The aim is to determine the biaxial strain in the (001) plane for which GaInAs2 (P-4m2) attains an in-plane stress of 0.54 GPa, within a tolerance of 0.10 GPa. The calculations are carried out in SevenNet 0.13.0 with SevenNet-l3i5. Calculations are available only at the following settings: -1.5, -0.75, +0.75 and +1.5 %.

A first calculation at -0.75 % returns -0.60 GPa. So far the result is too low. It is known that more stretching needs more tensile stress. The search therefore moves to +1.5 %, which yields 1.13 GPa. From the last two runs, a linear estimate puts the target at about +0.73 %. Of the settings available, +0.75 % lies closest, and there the result is 0.57 GPa. This is close enough to the target of 0.54 GPa to satisfy the tolerance. The search therefore ends, having required three runs.